## Tuning the density of WMoSe4 (P-6m2) by biaxial strain in the (0001) plane

The question addressed here is what biaxial strain in the (0001) plane gives WMoSe4 (P-6m2) a density of 8.39 g/cm³, allowing a deviation of 0.02 g/cm³. It is answered by calculations with PBE+D3(BJ) in GPAW 26.7.0. Calculations are available only at -0.75, 0, +0.75 and +1.5 %.

The first run, at 0 %, gives 8.35 g/cm³.

The result up to this point is too low. Given that stretching a crystal usually lowers its density, the setting -0.75 % is taken next, and it gives 8.45 g/cm³.

The target of 8.39 g/cm³ lies between the results for -0.75 % and 0 %, which are neighbouring settings, but neither result falls within the tolerance. The closer of the two is 0 %, with 8.35 g/cm³. Linear interpolation between the two results places the target at about -0.30 %.